This search looks for a crystal with an ionisation energy of 5.831 eV, within 0.040 eV, among 9 films with (10-10) faces. Each candidate is calculated separately with r2SCAN as implemented in VASP. Before these calculations, all structures were relaxed with LDA. The band gap of each candidate is known from earlier calculations and is listed below.

| candidate | crystal structure | film | band gap (eV) |
|---|---|---|---|
| InN(10-10) | wurtzite | 12.2 Å | 0.4 |
| GeS2(10-10) | P3_221 | 11.5 Å | 2.3 |
| Al5InSb6(10-10) | P31m | 13.1 Å | 1.2 |
| ZnS(10-10) | P6_3mc | 10.8 Å | 1.6 |
| CdSe(10-10) | – | 11 Å, Se at the surface | 1.6 |
| Cd3TeSe2(10-10) | – | 11 Å, Te at the surface | 1.2 |
| Ga3SbAs2(10-10) | – | 10 Å, Sb at the surface | 0.4 |
| GeSn(10-10) | wurtzite | 3.7 Å, H-capped | 1.6 |
| GaAs(10-10) | – | 10 Å, As at the surface | 1.4 |

Earlier results show that for films with (10-10) faces the ionisation energy is mostly higher when the band gap is larger. The choice of candidates follows this trend. The search begins with InN(10-10), which gives 5.131 eV. This is below the target, so a crystal with a larger band gap is taken next: Al5InSb6(10-10), with a band gap of 1.2 eV. It gives 5.128 eV. The value for Al5InSb6(10-10) runs counter to the rule of thumb and moves away from the target. Factors other than the band gap evidently contribute, and further candidates are examined. With the value too low, the next choice is CdSe(10-10), whose band gap of 1.6 eV is larger. The calculation gives 5.848 eV. The value is within the tolerance of the target, so this is the crystal that was looked for, and three runs were needed.